Here the share of Te replaced by S is varied until the calculated density of Ga2TeSe (P-6m2) lies within 0.040 g/cm³ of 5.297 g/cm³. All runs use PBE+D3(BJ) in GPAW. The available settings are 0, 33.3, 66.7, 83.3 and 100 %, and runs at any other setting are not possible.

Starting at 66.7 %, the workflow obtains 4.761 g/cm³. As the result is too low and the direction of change is not yet known, the workflow tries 0 % next and obtains 5.288 g/cm³. This result lies within the tolerance around the target of 5.297 g/cm³, so the search stops here after two runs.